This search varies the strain along [001] under uniaxial stress for LaTa3O9 (C2/m). The target is a volume per atom of 14.04 Å³, give or take 0.01 Å³. The calculations use PBEsol in VASP. Runs are possible only at -1.6, -0.8, 0, +0.8 and +1.6 %.

The search begins with a run at -0.8 %, which gives 14.01 Å³. The current value is too low. The next setting follows from physics, because stretching a crystal usually gives it more volume. We choose 0 %. It yields 14.04 Å³. The tolerance is met, so the search ends. It took two runs in total.